The band gap of In4Te2SeS (P3m1) as a function of biaxial strain in the (0001) plane: locating a target value

We want to find the biaxial strain in the (0001) plane at which In4Te2SeS (P3m1) has a band gap of 0.42 eV, to within 0.02 eV. The calculations are done with r2SCAN in VASP 6.6.1. Before these calculations, all structures were relaxed with PBE+D3(BJ). The runs can only be carried out at the following settings: -1.5, -0.75, 0, +0.75 and +1.5 %.

Run 1 is made at 0 %. Result: 0.61 eV. The result lies above the target. Since one run gives no direction, we probe at +1.5 % and get 0.42 eV. That is close enough to the target, and no further run is needed.